## Choosing the biaxial strain in the (0001) plane for a desired volume per atom in MgGaInO4 (R3m)

At which biaxial strain in the (0001) plane does the volume per atom of MgGaInO4 (R3m) come to 11.86 Å³, within 0.04 Å³? This is determined here with PBEsol calculations carried out in VASP 6.6.1. The calculations are possible at the settings -3, -1.5, 0, +1.5 and +3 % and at no others.

The search begins at 0 %, where the result is 11.68 Å³. So far the value is too low. Since stretching a crystal usually gives it more volume, the next setting should lie on the side that corrects this, and +1.5 % was chosen. It gave 11.86 Å³. This result lies close enough to the target, so no further runs are needed.